The aim here is to find the biaxial strain in the (0001) plane at which GaBSbP (P3m1) has a minimum direct gap of 1.915 eV, give or take 0.040 eV, using calculations with PBE0@PBE in GPAW. The crystal structures had already been relaxed with PBEsol before these calculations were made. The choice is limited, as the calculations can be carried out only at 0, +1.5, +3 and +4.5 %.

At 0 %, the starting point, the result is 2.210 eV. The search began at an extreme setting, and the result came out too high. That leaves settings on one side only. Trying +3 % next gives 1.681 eV.

A linear estimate from the last two runs points to roughly +1.7 %, so the next run is at +1.5 %, the nearest available, giving 1.941 eV. That is within the tolerance, so the search stops here.

The table that follows brings together every run mentioned so far, in the order in which it was made.

| strain (%) | minimum direct gap (eV) |
|---|---|
| 0 | 2.210 |
| 3 | 1.681 |
| 1.5 | 1.941 |